Goal: find the pressure at which Ca3Au8 (Im-3m) has a volume per atom of 21.15 Å³, give or take 0.08 Å³. Method: r2SCAN in VASP. The runs are limited to the following settings: 0, 1.5, 3, 4.5 and 6 GPa.

At 0 GPa the result is 22.42 Å³. The value so far is too high. Since pressure lowers the volume per atom, the next run goes to 1.5 GPa, which gives 21.93 Å³. A linear estimate gives about 3.9 GPa. The closest available setting is 4.5 GPa, with 21.11 Å³. Good enough. The search ends here, after three runs in total.

Here are all the runs described above, in the order they were made.

| pressure (GPa) | volume per atom (Å³) |
|---|---|
| 0 | 22.42 |
| 1.5 | 21.93 |
| 4.5 | 21.11 |